Calculations with PBE in GPAW are used to find the pressure at which GeSn (zinc blende) has a volume per atom of 27.545 Å³. A deviation of up to 0.100 Å³ is accepted. The available settings are 0, 1.5, 3, 4.5 and 6 GPa, and no others can be run.

A first run at 1.5 GPa gives 28.977 Å³.

The current result is too high, and pressure lowers the volume per atom. The search therefore continues with 4.5 GPa, which gives 27.564 Å³.

That meets the target within the tolerance, so the search finishes with two runs.